To find the share of Te replaced by S that gives Al2TeSe (single layer) a mean nearest-neighbour distance of 2.550 Å (within 0.008 Å), we ran a series of PBEsol calculations in VASP. Only the settings 0, 33.3, 66.7 and 100 % can be used here, so any value in between has to be judged from these runs.

A first calculation at 100 % returns 2.380 Å.

Starting from an extreme setting, the first result was too low. Settings on that side are exhausted by definition, so we move inward to 33.3 %. The result there is 2.444 Å.

Right direction, not far enough. At 0 %, further along, we get 2.550 Å.

That meets the target within the tolerance, which ends the search after three runs.

The table below lists all runs described above, in the order in which they were made.

| share replaced (%) | mean nearest-neighbour distance (Å) |
|---|---|
| 100 | 2.380 |
| 33.3 | 2.444 |
| 0 | 2.550 |